The search covers 12 crystals of space group Cmmm, looking for a volume per atom of 11.46 Å³ give or take 0.20 Å³. Each candidate is calculated in turn, with MACE-MPA-0 in MACE 0.3.16. Each candidate's mean atomic mass is known beforehand. The values are as follows.

```
candidate,mean atomic mass (u)
ZrHf2SiO8,50
Ca8Bi4SO,86
SrCaFe4As4,65
MnGeO4,32
Ba2SrHf3O9,69
Fe5Co,56
ErWO4,69
Mn2AlGa2,55
Ba4MgZr5O15,51
HfCrN,81
La2ScTaO7,56
VW,117
```

Earlier results for crystals of space group Cmmm show that those with a higher mean atomic mass mostly have a larger volume per atom. This guides the choice here, though the rule is drawn from crystals of space group Cmmm only.

La2ScTaO7 is calculated first and gives 14.50 Å³. Too high. The next candidate should have a lower mean atomic mass, so ZrHf2SiO8 (50 u) is tried. It gives 11.57 Å³. Having found the crystal that meets the target, the search stops after two runs.